We searched among 14 crystals that contain magnesium for one with an elastic constant C12 of 24 GPa, within 4 GPa, calculating the elastic constant C12 of one candidate at a time with MACE-MPA-0 in MACE.

Each candidate's formation energy had been calculated earlier. The values were as follows.

```
candidate	formation energy (eV/atom)
BaLi2MgAs2O8 (P-3)	-2.2043
SrMgSO (R3m)	-2.0784
Mg2Zn2GeSn3O12 (R3)	-1.9525
Mg6Sb3As (R-3m)	-0.3157
Mg6TeSeO12 (R-3)	-2.1854
MgMnSeS (R3m)	-0.8799
Mg8TeSe3S4 (P3m1)	-1.2699
MgScPtSi (P6_3mc)	-0.7630
Mg3Te2Se (I-4m2)	-1.0062
LaMgSi (I4_1md)	-0.4518
MgHf2ZnO6 (R3)	-3.0470
MgSe (zinc blende)	-1.2637
MgZnSe2 (P3m1)	-0.9814
MgAl (R-3m)	0.0302
```

Among crystals that contain magnesium, earlier results showed that the elastic constant C12 was mostly lower where the formation energy was higher. The search followed this trend.

We began with MgHf2ZnO6 and obtained 132 GPa.

Being too high, the result led to the choice of Mg3Te2Se, a crystal with a higher formation energy of −1.0062 eV/atom, which yielded 22 GPa.

With the value inside the tolerance around the target of 24 GPa, this crystal was the answer, found after two runs.